**The pressure required for a given volume per atom of SiGe (Cm)**

This entry determines the pressure at which SiGe (Cm) attains a volume per atom of 22.64 Å³, within a tolerance of 0.05 Å³. The calculations use PBE and were run in GPAW. Only the settings 0, 1, 2 and 3 GPa are accessible to calculation.

The first run, at 0 GPa, gives 22.99 Å³. At this stage the result is too high. It is known that pressure lowers the volume per atom, and the search therefore moves to 2 GPa, where the value is 22.36 Å³. According to a straight line through the last two points, the target lies at about 1.1 GPa. Of the available settings, 1 GPa is nearest. It yields 22.66 Å³. This value lies within the tolerance, so no further runs are needed.